Search over biaxial strain in the (001) plane for Al3Sb2As (Imm2). Target mean nearest-neighbour distance: 2.5220 Å within 0.0010 Å. Each run is an LDA calculation in CP2K. The available settings are 0, +0.8, +1.6 and +2.4 %. No others can be run.

At 0 %, the first calculation gives 2.5126 Å. The result is too low. From physics, stretching a crystal usually moves its atoms apart. That points to +1.6 % as the next setting. +1.6 % gives 2.5255 Å. By a straight line through the last two results, the target lies near +1.17 %. +0.8 % is the closest setting available. It yields 2.5188 Å. The target of 2.5220 Å is not met by any setting. It lies between the results for +0.8 % and +1.6 %. Both miss the tolerance. +0.8 % gives the closest value, 2.5188 Å. Interpolation suggests about +1.18 %.